To find where the strain normal to the plane of HBr (Cmc2_1) comes to 1.3 %, within 0.2 %, we vary the biaxial strain in the (001) plane and calculate each setting with rev-vdW-DF2 in VASP. Only the settings -2.4, -1.2, +1.2 and +2.4 % are available for calculation.

The search opens at +1.2 % with a result of -0.9 %. The current value is too low. It is known that a crystal that is stretched in a plane usually gets thinner across it, so the search shifts to -2.4 % and finds 1.6 %. The target sits somewhere between -2.4 % and +1.2 %. A run at -1.2 % returns 0.8 %. Between -2.4 % and -1.2 %, which are adjacent settings, the result passes through 1.3 % somewhere, but neither setting lands close enough. -2.4 % gets nearest, at 1.6 %. A straight-line estimate places the crossing at about -1.9 %.